Calculations with EV93 in VASP serve to find the strain along [001] under uniaxial stress that brings the minimum direct gap of Sb2Se3 (Pnma) to 1.230 eV, to within 0.010 eV. Geometries come from a separate, earlier relaxation with HSE06+D3. Calculations are available only at -2, -1, 0, +1 and +2 %, so the answer must be chosen from these settings.

At -2 %, the starting point, the result is 1.075 eV. The opening run, at the outermost setting, returned a value that is too low. The remaining candidates all lie on one side of it, so -1 % follows, with a result of 1.132 eV. From a linear estimate based on the last two runs, the target should lie near +0.7 %. The run at +1 %, the nearest available setting, gives 1.234 eV. The result is within the tolerance, which ends the search after three runs.

The table that follows gives each run in turn, from first to last.

```
strain (%)  minimum direct gap (eV)
-2                            1.075
-1                            1.132
1                             1.234
```